The question is at which biaxial strain in the (001) plane the mean nearest-neighbour distance of V6CN5 (P2/m) reaches 2.016 Å, within 0.001 Å. Calculations with PBEsol in Quantum ESPRESSO 7.5 answer it. The available runs are limited to -1, 0, +1 and +2 %.

Starting at 0 %, the value is 2.023 Å.

The next run uses -1 % and gives 2.016 Å. This choice follows from the last result, which was too high, and from the fact that stretching a crystal usually moves its atoms apart. This meets the target of 2.016 Å within the tolerance. The search is complete.